Out of 8 films that contain titanium, one with an ionisation energy of 6.47 eV is sought, within 0.10 eV. Each candidate is calculated in turn with LAK in VASP 6.6.1. Before these calculations, the structures had been relaxed with PBEsol.

Known values of the band gap, from earlier calculations, are listed for each candidate below.

```
candidate         crystal structure                     film  band gap (eV)
TiSiO4(110)                    Imm2                   14.6 Å           0.97
TiGe2O6(001)                     C2                   11.6 Å           4.21
Ti2SeO3(101)                      –  10 Å, Se at the surface           1.26
MgTiBi2O6(11-20)                R-3                   11.3 Å           2.40
ZrTiO4(010)                    P2/c                   10.2 Å           3.75
Ti5Se2O8(001)                     –  12 Å, Se at the surface           0.77
TiO2(100)                  P4_2/mnm                   13.8 Å           2.74
TiC(110)                zinc blende                   14.9 Å           0.47
```

The search relies on a trend seen in earlier results for films that contain titanium. Those with a larger band gap mostly have a higher ionisation energy. The first candidate is TiO2(100). Its ionisation energy comes out as 8.09 eV. That is too high, so the next candidate has a smaller band gap: TiSiO4(110), with 0.97 eV. It gives 6.49 eV. This crystal is the one that was looked for, and the search ends after two runs.